Runs with r2SCAN in VASP determine at which pressure the density of HfTiPb2O6 (P4/mmm) comes to 9.509 g/cm³, within 0.020 g/cm³. Calculations are available only at 0, 2, 4 and 8 GPa.

We start at 0 GPa and obtain 9.310 g/cm³.

The result so far is too low. The search continues on the side indicated by the fact that pressure raises the density, with 2 GPa giving 9.408 g/cm³.

A linear estimate from the last two runs gives about 4.1 GPa. The closest setting available is 4 GPa, which yields 9.503 g/cm³.

The result meets the target of 9.509 g/cm³ within tolerance, so the search stops here, after three runs.